### A search of crystals of space group P3m1 for a chosen band gap

The aim is to identify, among 11 crystals of space group P3m1, a crystal with a band gap of 0.436 eV within 0.040 eV, calculating the band gap of one candidate after another with revPBE in FLEUR MaX-R8.1. All structures were first relaxed with PBEsol, and the properties were then calculated on those geometries. The mean atomic mass of every candidate is already known and is listed below.

```
candidate  mean atomic mass (u)
SrGaGeH                   57.75
SrGaSnH                   69.27
SrGaSiH                   46.61
Ta2V2CrN5                 58.58
Zn2TeS                    72.60
Cr4MoAs4C                 61.56
HfMoCN                    75.11
AlInB2N4                  27.43
W4MoAs4C                 114.30
Ga3AlN4                   36.52
CrCdTeS                   81.02
```

The choice is guided by earlier results for crystals of space group P3m1, in which the band gap mostly falls as the mean atomic mass rises.

The first candidate is Ga3AlN4, with a calculated band gap of 2.397 eV. To bring the result down, a crystal with a higher mean atomic mass is needed, and W4MoAs4C, with a mean atomic mass of 114.30 u, gives 0.000 eV. To bring the result up, a crystal with a lower mean atomic mass is needed, and CrCdTeS, with a mean atomic mass of 81.02 u, gives 0.000 eV. Since the result lies below the target, the next candidate should have a lower mean atomic mass. The crystal SrGaSnH, with 69.27 u, gives 0.512 eV. By a linear estimate from the last two results, the target corresponds to a mean atomic mass near 71.01 u. The closest remaining candidate is Zn2TeS (72.60 u), which yields 0.432 eV. The result lies within the allowed deviation from the target, and this crystal ends the search.